## The longitudinal speed of sound of crystals with the fluorite structure and the choice of a suitable crystal

From 10 crystals with the fluorite structure, a crystal is to be identified whose longitudinal speed of sound is 3.01 km/s, within 0.20 km/s. The longitudinal speed of sound is obtained one candidate at a time from MACE-MPA-0 calculations in MACE.

For each candidate, the mean nearest-neighbour distance has already been calculated. The values are as follows.

```
candidate  mean nearest-neighbour distance (Å)
SrI2                                     3.486
VH2                                      1.824
BaF2                                     2.729
SrBr2                                    3.222
CdF2                                     2.378
TbH2                                     2.264
SrCl2                                    3.044
NbO2                                     2.188
CrH2                                     1.778
ZrO2                                     2.233
```

The choice is guided by earlier results for crystals with the fluorite structure: where the mean nearest-neighbour distance is larger, the longitudinal speed of sound mostly takes a smaller value.

Starting with VH2, the calculated longitudinal speed of sound is 7.96 km/s. Since the value is too high, a candidate with a larger mean nearest-neighbour distance is chosen, namely SrBr2 (3.222 Å). The calculation gives 3.12 km/s. As this agrees with the target value of 3.01 km/s within the tolerance, this crystal is the one sought.